# Finding the strain along [110] under uniaxial stress that gives Ca2ZnN2 (I4/mmm) a chosen uniaxial stress

For Ca2ZnN2 (I4/mmm), we search for the strain along [110] under uniaxial stress that brings the uniaxial stress to 1.311 GPa, allowing a deviation of 0.300 GPa. All runs use PBE in the unnamed code. Only the following settings are available for runs: -2.4, -1.2, +1.2 and +2.4 %.

A first calculation at -1.2 % yields -1.577 GPa.

Here more stretching needs more tensile stress. With the value so far too low, that places the next run at +1.2 %, and the result there is 1.381 GPa.

We have reached the target of 1.311 GPa within the tolerance, which ends the search.